Among 14 films that contain copper, which one reaches a surface energy of 1.89 J/m² within 0.07 J/m²? PBEsol calculations in VASP 6.6.1 test one candidate at a time. From earlier calculations, the candidates have the following values of mean nearest-neighbour distance:

<table>
<tr><th>candidate</th><th>crystal structure</th><th>film</th><th>mean nearest-neighbour distance (Å)</th></tr>
<tr><td>CoCuSbAs(11-20)</td><td>P3m1</td><td>3.8 Å</td><td>2.3403</td></tr>
<tr><td>InCuSe2(11-20)</td><td>R3m</td><td>8.2 Å</td><td>2.4186</td></tr>
<tr><td>NiCu(110)</td><td>P4/nmm</td><td>3.5 Å</td><td>2.3757</td></tr>
<tr><td>Al3Cu4(100)</td><td>C2/m</td><td>4.2 Å</td><td>2.4532</td></tr>
<tr><td>Al4CuPt(101)</td><td>P4/mmm</td><td>6.7 Å</td><td>2.4555</td></tr>
<tr><td>ZnCu6(11-20)</td><td>R-3m</td><td>6.4 Å</td><td>2.4555</td></tr>
<tr><td>GaCuSe2(110)</td><td>I-42d</td><td>7.9 Å</td><td>2.3540</td></tr>
<tr><td>NaCu4S4(11-20)</td><td>P-3m1</td><td>7.5 Å</td><td>2.2402</td></tr>
<tr><td>ZnCu(110)</td><td>CsCl type</td><td>10.3 Å</td><td>2.5032</td></tr>
<tr><td>Ti2CuAu(110)</td><td>P4mm</td><td>9.0 Å</td><td>2.5907</td></tr>
<tr><td>AlGaCu2O4(10-10)</td><td>P-3m1</td><td>5.0 Å</td><td>1.8495</td></tr>
<tr><td>TaCu(10-10)</td><td>R-3m</td><td>4.8 Å</td><td>2.5684</td></tr>
<tr><td>GaCuSeS(010)</td><td>Cc</td><td>7.7 Å</td><td>2.2648</td></tr>
<tr><td>AlCu4(10-11)</td><td>R-3m</td><td>4.5 Å</td><td>2.4264</td></tr>
</table>

For films that contain copper, earlier results link a larger mean nearest-neighbour distance to a higher surface energy in most cases. The choice of the next candidate follows this trend.

The first candidate is GaCuSeS(010), with a surface energy of 0.46 J/m². To raise the result, a crystal with a larger mean nearest-neighbour distance is taken: Ti2CuAu(110) (2.5907 Å). Its result is 1.85 J/m². Its result meets the target of 1.89 J/m² within the tolerance, and the search among the crystals ends.